Ba2N (R-3m): setting the Fermi velocity by pressure

The aim is to find the pressure at which the Fermi velocity of Ba2N (R-3m) reaches 3.15 ×10⁵ m/s, to within 0.01 ×10⁵ m/s. Calculations with r2SCAN in VASP are used for this. No settings other than 0, 0.5, 1 and 2 GPa are available for calculation.

At 0.5 GPa, the first result is 3.09 ×10⁵ m/s. As the value is too low and the direction is not yet known, the next run is at 1 GPa. It yields 3.04 ×10⁵ m/s. By a linear estimate the target lies at about -0.10 GPa. The nearest setting is 0 GPa, and it returns 3.15 ×10⁵ m/s. This is within the tolerance, so the search ends.